## Screening crystals with the zinc-blende structure by volume per atom

One at a time, candidates from 12 crystals with the zinc-blende structure are calculated with revPBE+D3(BJ) in the unnamed code until one shows a volume per atom of 14.8 Å³, within 0.7 Å³. The mean atomic mass of each candidate is already known and is listed below.

| candidate | mean atomic mass (u) |
|---|---|
| CdSe | 95.69 |
| GaAs | 72.32 |
| ZnSe | 72.18 |
| CdTe | 120.00 |
| SiC | 20.05 |
| BAs | 42.87 |
| BP | 20.89 |
| ZnS | 48.72 |
| InP | 72.90 |
| BN | 12.41 |
| MnS | 43.50 |
| AlAs | 50.95 |

Since earlier results for crystals with the zinc-blende structure mostly pair a higher mean atomic mass with a larger volume per atom, the candidates are chosen accordingly. For BAs, the first candidate, the calculated volume per atom is 13.3 Å³. Since the value is too low, ZnS is chosen next for its higher mean atomic mass of 48.72 u. It yields 19.1 Å³. This is too high, so a crystal with a lower mean atomic mass comes next: MnS, with a mean atomic mass of 43.50 u. It gives 14.6 Å³. The value matches 14.8 Å³ within the tolerance, so this is the crystal sought.